### A crystal with a chosen elastic constant C33 among crystals that contain bismuth

The question is which of 11 crystals that contain bismuth reaches an elastic constant C33 of 43.0 GPa, within 4.0 GPa. Each candidate is calculated in turn, with PBEsol in VASP. For each candidate, earlier calculations provide the formation energy. These values are listed below.

```
candidate  structure  formation energy (eV/atom)
CaMg2BiN      P4/mmm                     −0.7572
K4CdBi2         R-3m                     −0.3436
BiAs             R3m                     −0.0232
Na6BiSb        P-6m2                     −0.4021
SrMg2Bi2       P-3m1                     −0.6161
CdBi2O6        P-31m                     −0.9199
AgBiPI           R3m                     −0.0895
CaBiAsO6        P312                     −1.6427
Bi2SO2        I4/mmm                     −1.0498
GaAu2BiO4      P-3m1                     −0.8356
NaLi5Bi2        P3m1                     −0.5097
```

Among crystals that contain bismuth, a higher formation energy mostly goes with a lower elastic constant C33, according to earlier results. We use this to choose the next candidate.

1. The first candidate, CaMg2BiN, gives 140.8 GPa.
2. The result is too high. Next is a crystal with a higher formation energy: K4CdBi2, with −0.3436 eV/atom. It gives 27.6 GPa.
3. A linear estimate places the target near a formation energy of −0.3999 eV/atom. The next candidate is Na6BiSb (−0.4021 eV/atom), the closest of those remaining, with a result of 45.2 GPa.

It meets the target of 43.0 GPa within the tolerance. The search stops after three runs.